At which pressure does the minimum optical phonon frequency of ZrO2 (fluorite) reach 286.1 cm⁻¹, within 3.0 cm⁻¹? I answer this with LDA calculations in CP2K 2026.2. Only the settings 0, 4, 8, 12 and 16 GPa can be calculated here.

The first run, at 0 GPa, gives 268.4 cm⁻¹. The first run uses the setting at one end of the range and gives a value that is too low. Only settings on one side remain, so 8 GPa comes next. It gives 299.1 cm⁻¹. A straight line through the last two runs reaches the target at about 4.6 GPa. The nearest available setting is 4 GPa, which gives 284.5 cm⁻¹. That is close enough to the target of 286.1 cm⁻¹, and the search ends here.